### Adjusting the pressure to obtain a given mean nearest-neighbour distance in Zr3Nb2C5 (I4/mmm)

The aim here is to find the pressure that gives Zr3Nb2C5 (I4/mmm) a mean nearest-neighbour distance of 2.244 Å within 0.002 Å. All calculations were done with PBE in VASP 6.6.1. Only 0, 5, 10 and 20 GPa can be used as settings.

At 20 GPa, the first calculation yields 2.224 Å. The value so far is too low. Since pressure usually brings the atoms closer together, I moved to 10 GPa, which gave 2.245 Å. The value is within the tolerance, so the search was complete after two runs. Interpolated between the calculated points, the setting for exactly 2.244 Å is roughly 10.48 GPa.